**The effective hole mass of crystals that contain cadmium and the search for a target value**

Among 10 crystals that contain cadmium, the aim was to find one with an effective hole mass of 0.22 mₑ, within 0.01 mₑ. Each candidate was calculated separately with PBEsol in VASP 6.6.1.

From earlier calculations, the band gap of every candidate was already known. These values are listed below.

```json
[
  {"candidate": "Mg4Cd4Te5Se3 (Pm)", "band gap (eV)": 1.1},
  {"candidate": "Cd6TeSe3S2 (P31m)", "band gap (eV)": 0.7},
  {"candidate": "GaCd2AgS4 (Pmn2_1)", "band gap (eV)": 1.0},
  {"candidate": "Cd7Se2S5 (I-4m2)", "band gap (eV)": 0.8},
  {"candidate": "MgCd3Te4 (P-43m)", "band gap (eV)": 1.1},
  {"candidate": "ZnCd2Te3 (Cm)", "band gap (eV)": 0.7},
  {"candidate": "MgZn4CdO6 (P3)", "band gap (eV)": 0.8},
  {"candidate": "Mg2ZnCd3Te2Se4 (Cm)", "band gap (eV)": 0.8},
  {"candidate": "Cd2SeSO8 (Amm2)", "band gap (eV)": 2.2},
  {"candidate": "Cd5SeS4 (Cm)", "band gap (eV)": 0.8}
]
```

Among crystals that contain cadmium, a larger band gap had mostly come with a larger effective hole mass in earlier results, so this trend was followed when picking candidates.

The search began with Cd7Se2S5. Its effective hole mass came out as 0.25 mₑ. To bring the value down, a candidate with a smaller band gap was needed. The choice was Cd6TeSe3S2, at 0.7 eV, and its result was 0.22 mₑ. Since this was close enough to 0.22 mₑ, this crystal was the one looked for and the search ended after two runs.